Calculations with PBEsol in Quantum ESPRESSO serve to find the biaxial strain in the (001) plane that brings the band gap of NaMnO2 (P-1) to 1.20 eV, to within 0.01 eV. Calculations are available only at -3, -2, -1 and 0 %, so the answer must be chosen from these settings.

The first run, at 0 %, gives 1.37 eV. A value above the target at the extreme first setting leaves only the settings on one side. Of these, -2 % comes next and yields 1.20 eV. This agrees with the target of 1.20 eV within the tolerance, so the search ends after two runs.